Biaxial strain in the (010) plane as a route to a target mean nearest-neighbour distance in In5Sn (C2/m)

At what biaxial strain in the (010) plane does the mean nearest-neighbour distance of In5Sn (C2/m) reach 3.2814 Å within 0.0020 Å? Runs with PBEsol in VASP 6.6.1 settle this. Calculations are available only at -1.5, -0.75, 0, +0.75 and +1.5 %, so the answer must be chosen from these settings.

In the first run, at 0 %, the value obtained is 3.2631 Å. The value so far is too low. Since stretching a crystal usually moves its atoms apart, the next run uses +1.5 %, which gives 3.2814 Å. This meets the target of 3.2814 Å within the tolerance, and no further runs are needed.